# Control of volume per atom in CuAg2Sn (Pmn2_1) by biaxial strain in the (001) plane

We determine the biaxial strain in the (001) plane at which the volume per atom of CuAg2Sn (Pmn2_1) reaches 17.248 Å³ to within 0.010 Å³, using r2SCAN calculations in the unnamed code. Runs are available exclusively at -1.5, -1, -0.5 and 0 %, and no intermediate settings were examined.

At 0 %, the first run returns 17.283 Å³. The result to date is too high. It is established that stretching a crystal usually gives it more volume, so the search continues with -1 %, for which a value of 17.174 Å³ is obtained. A straight line through the last two runs reaches the target at approximately -0.32 %. The nearest available setting, -0.5 %, gives 17.227 Å³. Although the results for the adjacent settings -0.5 % and 0 % enclose the target of 17.248 Å³, neither is sufficiently close. The search therefore ends without a match, the best result being 17.227 Å³ for -0.5 %. Interpolating linearly gives an estimate of roughly -0.31 %.

A chronological summary of all runs discussed above is provided in the table that follows.

| strain (%) | volume per atom (Å³) |
|---|---|
| 0 | 17.283 |
| -1 | 17.174 |
| -0.5 | 17.227 |